This search looks for the biaxial strain in the (0001) plane at which MoSe2 (P6_3/mmc) has a strain normal to the plane of 1.599 %, within 0.200 %. Each run uses CHGNet 0.3.0+D3(BJ) in the chgnet package. Runs are available only at -2.4, -1.2, +1.2 and +2.4 %.

The first setting is -1.2 %. It gives 0.941 %.
So far the result is too low. Because a crystal that is stretched in a plane usually gets thinner across it, the search moved to -2.4 %. That run gave 2.073 %.
No available setting reaches 1.599 % within the tolerance. The bracketing neighbours are -2.4 % and -1.2 %. The closest result is 2.073 %, from -2.4 %. A straight line through both results crosses the target at roughly -1.9 %.